To find the biaxial strain in the (0001) plane at which GaBP2 (P3m1) has an in-plane stress of 1.83 GPa, within 0.40 GPa, a series of PET-OMat-S calculations was run in UPET. Only the settings -1.6, -0.8, +0.8 and +1.6 % were available for the runs.

At -1.6 %, the first calculation gives a value of -3.77 GPa. At this point the result is too low. It is known that more stretching needs more tensile stress. This points the search toward +0.8 %, where the value is 1.71 GPa. The result lies within the tolerance, and the search is complete after two runs.